Which of 13 crystals that contain silicon reaches a band gap of 2.574 eV, to within 0.100 eV? Candidates are calculated in turn with RPBE in GPAW 26.7.0. Geometries come from a separate, earlier relaxation with PBE.

The table gives the known mean atomic mass of every candidate.

```
candidate       structure  mean atomic mass (u)
SiGe2Sn             P-4m2                    73
SiSe2               I-42d                    62
Si4Ge6SnPb             C2                    73
ZrHf2TaSi8           C222                    71
SiGeO4               Cmmm                    27
TiTaSiC               R3m                    67
Ta2Si              I4/mcm                   130
ZrTiSiSnO8          I-4m2                    34
ZrSi2SnO8              Cm                    33
PtSi                 Pnma                   112
OsSi                P2_13                   109
Li2Ga2SiGe3O12         P1                    30
Si5GeSnC5              R3                    33
```

The choice is guided by earlier results for crystals that contain silicon: in these, a higher mean atomic mass mostly comes with a smaller band gap.

Ta2Si comes first and gives 0.000 eV. A value that is too low calls for a lower mean atomic mass, so ZrHf2TaSi8, whose mean atomic mass is 71 u, is calculated next, giving 0.000 eV. The value is too low, which points to a lower mean atomic mass. The next candidate, SiGeO4 at 27 u, gives 2.523 eV. This is the crystal that matches 2.574 eV, found after three runs.